Which of 11 crystals that contain hafnium has a volume per atom of 13.5 Å³, within 0.5 Å³? The volume per atom is calculated with PET-OMat-S in UPET 0.3.1, one candidate at a time.

We already know the mean atomic mass of all candidates. Here it is:

| candidate | mean atomic mass (u) |
|---|---|
| ZrHfTi2O8 (Pmmm) | 41.12 |
| Zr5HfN8 (R-3m) | 53.33 |
| Hf4TiCrC2N4 (Amm2) | 74.49 |
| Hf2TaC3 (P-3m1) | 95.66 |
| LuZrHf2 (Pmm2) | 155.79 |
| ZrHfGa6 (I4mm) | 86.01 |
| HfTiO4 (Pnc2) | 48.39 |
| HfZnBi (Pmmn) | 150.95 |
| HfTi2MoO8 (Pmmm) | 41.51 |
| HfTiSi (R3m) | 84.81 |
| ZrHfSiGe (P2_1/m) | 92.61 |

Past calculations on crystals that contain hafnium point to a trend. A higher mean atomic mass mostly comes with a larger volume per atom. This guides the choice of candidates. The first calculation is for HfTiSi. It yields 19.3 Å³. That is too high, so the next candidate should have a lower mean atomic mass. The choice is ZrHfTi2O8, whose mean atomic mass is 41.12 u. It gives 11.8 Å³. Drawing a straight line through the last two results suggests a mean atomic mass of about 51.02 u. Next is Zr5HfN8, which comes nearest with 53.33 u. It returns 13.6 Å³. That makes this crystal the answer. It took three runs to find it.